# Search among crystals that contain sulfur for a given minimum direct gap

The 14 candidates are crystals that contain sulfur, and the aim is a minimum direct gap of 1.397 eV within 0.040 eV. Calculations use GLLB-SC in GPAW 26.7.0, one candidate per run. A separate r2SCAN+D3(BJ) relaxation preceded these calculations. For guidance, the already known mean atomic mass of every candidate is tabulated below.

```
candidate           mean atomic mass (u)
Pt2Sn2SeS7 (Cm)                     77.6
HfSeS (P2_1/m)                      96.5
Li2S (rutile)                       15.3
ZrS3 (P2_1/m)                       46.9
W2SeS3 (Pmm2)                       90.5
WMoSe3S (Cm)                        91.5
W2TeSeS2 (P3m1)                    106.4
Mo4Se7S (Pm)                        80.7
Hf2Se3S (P-3m1)                    104.3
SI (Aea2)                           79.5
Sn3Se2S4 (C2/m)                     71.4
Sn2SeS3 (C2/m)                      68.8
GeSn3Se4S4 (P-3m1)                  72.7
Ga2SeS (P3m1)                       62.6
```

The choice was guided by earlier results for crystals that contain sulfur: where the mean atomic mass is higher, the minimum direct gap is mostly smaller. For W2SeS3, taken first, the minimum direct gap is 1.629 eV. The result is too high, so a crystal with a higher mean atomic mass is taken next: HfSeS, with 96.5 u. It gives 1.706 eV. The result for HfSeS moved away from the target, against the rule of thumb. So the mean atomic mass is not all that counts. The search continues. Since the last value exceeds the target, a candidate with a higher mean atomic mass is chosen. Hf2Se3S (104.3 u) gives 1.419 eV. The crystal sought has been found.